## Search among crystals that contain platinum for a target volume per atom

Among 9 crystals that contain platinum, one with a volume per atom of 15.72 Å³, within 0.30 Å³, was sought. Each candidate was calculated in turn with MACE-MPA-0 in MACE 0.3.16.

Each candidate's mean atomic mass, known beforehand, is given in the table below.

```
candidate    structure  mean atomic mass (u)
PtIrGe2         Pmn2_1                133.14
MnNi9PtRu         P4mm                 73.28
AlAgPt2Mo12       P2/m                104.78
Fe2NiPt           Pmmm                 91.37
Al2NiPt           P2_1                 76.93
PtPb2           I4/mcm                203.16
SrPd4Pt           Cmmm                118.06
PtRhW6          P4/mmm                175.13
Hf4AlGaPt2        Pmmm                150.10
```

The choice was guided by earlier results for crystals that contain platinum, in which a higher mean atomic mass mostly went with a larger volume per atom. The first candidate was SrPd4Pt, with a volume per atom of 19.24 Å³. Being too high, the result pointed to a lower mean atomic mass. Al2NiPt (76.93 u) was calculated next and gave 13.64 Å³. Drawing a straight line through the last two results gave a mean atomic mass of about 92.21 u. Fe2NiPt, at 91.37 u, was closest among those left and gave 12.87 Å³. Against the rule of thumb, Fe2NiPt took the result further from the target. The mean atomic mass was clearly not the only factor, and the search continued. Being too low, the result pointed to a higher mean atomic mass. AlAgPt2Mo12 (104.78 u) was calculated next and gave 15.75 Å³. This crystal met the target within the tolerance, so the search ended here.